**A screen of crystals that contain yttrium for a chosen volume per atom**

The question was which of 11 crystals that contain yttrium had a volume per atom of 21.30 Å³, within 0.40 Å³. We calculated the volume per atom one candidate at a time, with PBEsol in VASP.

The mean atomic mass was already known for every candidate. It is listed below.

```
candidate,mean atomic mass (u)
Lu2YB6 (R-3m),56
YAl2Cu3O6 (C2/m),36
GdY (WC type),123
Y3TlP4 (Pm-3m),74
YMg3Si2 (P6/mmm),36
LaLuY2O6 (Pm),59
YScGa2N4 (Pm),41
YSc4InN6 (P4mm),39
YAl3NiPd (P6_3/mmc),56
YSc2AlN4 (I-4m2),33
Y3SeS2 (Immm),68
```

For crystals that contain yttrium, earlier data linked mean atomic mass and volume per atom. A higher mean atomic mass mostly came with a larger volume per atom. That guided which candidate we tried.

YMg3Si2 was calculated first. The volume per atom was 20.23 Å³. Too low. The next candidate needed a higher mean atomic mass. YScGa2N4 had 41 u and gave 13.45 Å³. YScGa2N4 did not follow the rule. Its result moved away from the target. Mean atomic mass alone did not decide the outcome. We continued. Since the last value is too low, the next candidate is Y3SeS2, with a higher mean atomic mass of 68 u. We obtain 21.24 Å³. This crystal met the target of 21.30 Å³. The search ended.